## AlN (wurtzite): finding the pressure that gives a target change in volume per atom

Using MEAM in LAMMPS, we searched for the pressure at which AlN (wurtzite) has a change in volume per atom of -3.7 %, within 0.2 %. Only 5, 10, 15 and 20 GPa are available as settings for the runs.

The first run, at 15 GPa, gives -5.4 %. The value falls short of the target. A second run at 10 GPa gives -3.8 %. The target was -3.7 %, and this result is within the tolerance. The search ended after two runs.